Which biaxial strain in the (001) plane gives Ge2SnO6 (C2) a strain normal to the plane of −1.5 %, to within 0.2 %? PBE runs in SIESTA settle this. The accessible settings are limited to -2.4, -1.2, +1.2 and +2.4 %.

At +1.2 % the first run gives −0.8 %. So far the value is too high, and a crystal that is stretched in a plane usually gets thinner across it. Hence the next run uses +2.4 %. Result: −1.5 %. That is within the tolerance. The search stops here, after two runs.